# Finding the biaxial strain in the (010) plane at which ZnPbS2 (Cm) reaches a target strain normal to the plane

Using Quantum ESPRESSO with PBEsol, we search for the biaxial strain in the (010) plane that gives ZnPbS2 (Cm) a strain normal to the plane of 0.3 %, accepting any result within 0.1 % of this value. The setup permits computations at -1.5, -0.75, +0.75 and +1.5 %, and no further settings are included in the series.

Starting at +1.5 %, we obtain -0.6 %.

As the current result is too low and a crystal that is stretched in a plane usually gets thinner across it, the search continues on the side this indicates, with +0.75 %. That run gives -0.3 %.

A linear estimate based on the two latest runs puts the target near -0.75 %. Running at -0.75 %, the nearest available setting, we obtain 0.3 %.

This lies within the tolerance around the target of 0.3 %, so the search ends here after three runs.